We searched for the strain along [0001] under uniaxial stress that gave GaInSb2 (P3m1) a density of 5.97 g/cm³, within 0.01 g/cm³. The calculations used PET-OMAD-S+D3(BJ) in UPET 0.3.1. The available settings were -4.5, -3, -1.5 and 0 %. No others could be used.

The first run was at 0 %. It gave 5.85 g/cm³. Stretching a crystal usually lowers its density. The value so far was too low, so this fixed the side to search. We ran -1.5 % and obtained 5.89 g/cm³. From the last two runs, a straight line gave about -4.5 %. We took -4.5 %, the closest available. It gave 5.97 g/cm³. The target was 5.97 g/cm³, and this result fell within the tolerance. The search ended.